Here the aim is to find, among 9 crystals of space group Fm-3m, one with a band gap of 4.3 eV, within 0.2 eV. The calculations use PBE0@PBE in GPAW 26.7.0 and cover one candidate at a time. All structures had first been relaxed with PBE. The following table gives the mean atomic mass of every candidate. This property is known in advance.

| candidate | mean atomic mass (u) |
|---|---|
| K2LiAlF6 | 22.6 |
| Cs2SiF6 | 45.3 |
| Sr2HfGeO6 | 52.2 |
| NaLaHf2O6 | 61.5 |
| K2SiF6 | 24.5 |
| Cs2NaInCl6 | 61.6 |
| Cs2NaLaCl6 | 64.0 |
| YTl2AuCl6 | 90.7 |
| Rb2SiF6 | 34.8 |

For crystals of space group Fm-3m, a higher mean atomic mass mostly goes with a smaller band gap. The search uses this as a guide. The first candidate is K2SiF6. Its band gap comes out as 10.2 eV. This lies above the target. A crystal with a higher mean atomic mass is tried next: Cs2NaLaCl6, at 64.0 u. The result is 7.3 eV. The value is too high. So the search moves to a higher mean atomic mass. The next candidate is YTl2AuCl6 (90.7 u), which gives 4.2 eV. This crystal fits. Three runs were made in all.